Which of 10 crystals that contain aluminium has a maximum zone-centre phonon frequency without LO shift of 335.6 cm⁻¹, within 10.0 cm⁻¹? Candidates are calculated one at a time with MACE-MPA-0 using MACE.

For reference, the table gives the volume per atom of all candidates. The numbers are from earlier calculations.

```
candidate,structure,volume per atom (Å³)
AlAs,zinc blende,23.4
YSc2AlN4,R3m,11.5
AlIn3Sb3N,P3m1,29.2
Al3FePt4,P3m1,14.8
Lu2ScAlO6,C2/m,11.3
NbAlPb2O6,Amm2,13.0
La3Al2BiO9,P4/mmm,13.1
Al7Ni3,Im-3m,14.7
AlFeBi2O6,R3,12.4
Al4GaAs5,Cm,23.4
```

Among crystals that contain aluminium, a larger volume per atom usually goes with a lower maximum zone-centre phonon frequency without LO shift. The search uses this to pick the next candidate.

For YSc2AlN4, the first candidate, the maximum zone-centre phonon frequency without LO shift is 656.0 cm⁻¹. The result is above the target. The next candidate should have a larger volume per atom. That is AlAs, at 23.4 Å³, which gives 330.0 cm⁻¹. This crystal is the one that was searched for.